This section locates, by MACE-MPA-0 calculations in MACE 0.3.16, the share of N replaced by C for which the volume per atom of TaVN2 (Pmm2) equals 10.36 Å³ within 0.02 Å³. Calculations are available only at 0, 25, 50, 75 and 100 %.

Starting at 25 %, we obtain 10.06 Å³. With the value too low and only one point available, the direction is unclear. A second run at 50 % gives 10.19 Å³. Drawing a straight line through the last two results gives about 83 % for the target. At 75 %, the nearest setting available, the result is 10.36 Å³. This result lies within the tolerance, which ends the search after three runs.